I searched for the share of Cd replaced by Zn at which the Young's modulus of Cd4TeSe2S (Pmm2) comes to 88.7 GPa, with a tolerance of 0.8 GPa, running Stillinger-Weber in LAMMPS 22 Jul 2025. I can only run the calculations at 25, 50, 75 and 100 %, so the answer has to come from one of those settings.

At 25 % the first calculation gives 77.1 GPa. A run at one limit of the range gave a value that is too low. The search can only move inward from there. Next comes 50 %, with a result of 81.2 GPa. The straight line through the last two results hits the target around 96 %. The closest setting is 100 %, and that gives 92.5 GPa. From a linear estimate on the last two runs, the target should be at about 83 %. I went with 75 %, the nearest option, and it gives 88.8 GPa. This is close enough to 88.7 GPa, so no further runs were needed.